To find the strain along [1-100] under uniaxial stress that gives InP (wurtzite) a mean nearest-neighbour distance of 2.5372 Å within 0.0009 Å, I ran a series of PBEsol calculations with VASP. Only a fixed set of settings could be run, namely -1.6, -0.8, 0, +0.8 and +1.6 %.

My first calculation was made at 0 % and gave 2.5434 Å.

The last result was too high, and because stretching a crystal usually moves its atoms apart, the following run used −0.8 %. It returned 2.5368 Å.

This falls within the tolerance, and the search was complete.

Between the runs, the value of 2.5372 Å would be met exactly at roughly −0.752 %.